At what biaxial strain in the (0001) plane does the density of AlB3P2N2 (P3m1) come to 2.738 g/cm³, within a tolerance of 0.010 g/cm³? This is settled by calculations at the r2SCAN+D3(BJ) level in VASP 6.6.1. Calculations are, however, available only at -2.4, -1.2, 0, +1.2 and +2.4 %, so the answer must be drawn from these settings alone.

The first run, at +1.2 %, gives 2.796 g/cm³.

It is known that stretching a crystal usually lowers its density. As the result obtained so far is too high, the search moves accordingly to +2.4 %, where the value is 2.731 g/cm³.

This falls within the tolerance, and the search concludes after two runs.

By interpolation, the setting that gives precisely 2.738 g/cm³ is about +2.27 %.